Crystals that contain tin: locating a crystal with a chosen shear modulus

We look among 11 crystals that contain tin for one with a shear modulus of 28.0 GPa, within 1.0 GPa. The shear modulus is calculated for one candidate at a time, with MACE-MPA-0 in MACE 0.3.16. Earlier calculations give the formation energy of each candidate:

| candidate | structure | formation energy (eV/atom) |
|---|---|---|
| SiGe3Sn2 | P3m1 | 0.07 |
| Ca3SnO | Pm-3m | -1.69 |
| Sn4Se3S5 | Cm | -0.38 |
| Hf2NiPtSn2 | R3m | -0.80 |
| Si3Sn3Pb4 | Cm | 0.23 |
| In3Sn | I4/mmm | 0.01 |
| CdSnS2 | P4/mmm | -0.43 |
| Sn2Te3S | R-3m | -0.17 |
| Sn3P4 | P-43m | 0.06 |
| GeSnS4 | P222_1 | -0.32 |
| Ge2SnTeSe2 | P3m1 | -0.25 |

Among crystals that contain tin, those with a higher formation energy mostly have a lower shear modulus, according to earlier results. The search uses this trend.

1. The first candidate is Sn2Te3S. Its shear modulus comes out at 7.1 GPa.
2. Since this is too low, a crystal with a lower formation energy is taken next: Hf2NiPtSn2, with a formation energy of -0.80 eV/atom, which gives 62.1 GPa.
3. The last two results suggest, by a linear estimate, a formation energy of about -0.41 eV/atom. CdSnS2 is closest among those left, at -0.43 eV/atom. It yields 21.6 GPa.

We report a negative result. Based on the data and the selection rule, the sought crystal should have a formation energy from -0.80 eV/atom to -0.43 eV/atom. The remaining candidates all lie outside this interval. CdSnS2 came closest, with 21.6 GPa.